Here we're looking for the biaxial strain in the (001) plane that gives Na2PtH4 (I4/mmm) a longitudinal speed of sound of 3.02 km/s, within 0.01 km/s. The calculations are done with PBEsol in Quantum ESPRESSO. Keep in mind that the choices are -1, 0, +1 and +2 %. We can't do a run at any other setting.

Our first run is at 0 %, and it comes out at 3.07 km/s.

That's too high, and from one run we can't tell which way to go, so we try -1 %. It gives 3.12 km/s.

The linear estimate from the last two runs puts the target at about +1.0 %. At +1 %, the nearest option, we get 3.02 km/s.

That lands inside the tolerance around the target of 3.02 km/s, so we stop.